We search 12 crystals of space group I-4 for a maximum zone-centre phonon frequency without LO shift of 332.0 cm⁻¹, allowing 7.0 cm⁻¹. The candidates are calculated one after another with PET-OMAD-S, using UPET. Each candidate's mean atomic mass is already available, as the table shows.

```
candidate   mean atomic mass (u)
GaCuSiSe4                     68
BaCdWMoO8                     55
AlGaAg2S4                     55
TiZnCdSe4                     77
ZrCuAgHgS4                    74
GaCu2BTe4                     90
Al2CdS4                       42
ScCdSbS4                      58
Si9Ge                         33
Cd2SiSnP4                     62
VInHg2As4                    108
HfCuAgHgS4                    85
```

Among crystals of space group I-4, a higher mean atomic mass mostly goes with a lower maximum zone-centre phonon frequency without LO shift, according to earlier results. We use this to choose the next candidate.

Our first choice is Cd2SiSnP4, and its maximum zone-centre phonon frequency without LO shift is 449.4 cm⁻¹.

Too high. A higher mean atomic mass should help, so the next candidate is TiZnCdSe4, with a mean atomic mass of 77 u. It gives 328.4 cm⁻¹.

This is the crystal we were looking for, so the search ends here.